Picking one of the crystals that contain selenium by its volume per atom

Among 11 crystals that contain selenium, we look for a volume per atom of 25.374 Å³. Anything within 0.300 Å³ will do. The volume per atom comes from PBEsol calculations in VASP 6.6.1, done for one candidate after another.

Below is the known mean atomic mass of each candidate.

```
candidate   structure  mean atomic mass (u)
CsScSe2          R-3m                 83.95
SrSe        rock salt                 83.30
Sn3SeS2          Immm                 83.20
ZnHg4Se5          R3m                126.26
Zr2HfNbSe8       Pmm2                 90.47
GeSeO           P2_13                 55.87
Mg3CdSeS3        Pmm2                 45.06
SrMg3Se4        Pm-3m                 59.55
ZnHg2SeS2       I-4m2                101.61
Sb4Te3SeS2         Cm                101.29
Cu6SbAsSe8       Amm2                 75.61
```

Among crystals that contain selenium, a higher mean atomic mass mostly goes with a larger volume per atom. This guides our choice.

We start with Cu6SbAsSe8. The result is 21.632 Å³. Since the value is too low, a crystal with a higher mean atomic mass is chosen next. This is Sb4Te3SeS2, with 101.29 u, and it gives 28.037 Å³. Draw a straight line through the last two results. It puts the target at a mean atomic mass of about 90.61 u. Of the candidates left, Zr2HfNbSe8 comes nearest, at 90.47 u. It gives 22.576 Å³. So far, nothing fits. Our rule, applied to the results, narrows the mean atomic mass to the range from 90.47 u to 101.29 u. We have no untried crystal in that range. The best we found was Sb4Te3SeS2, at 28.037 Å³.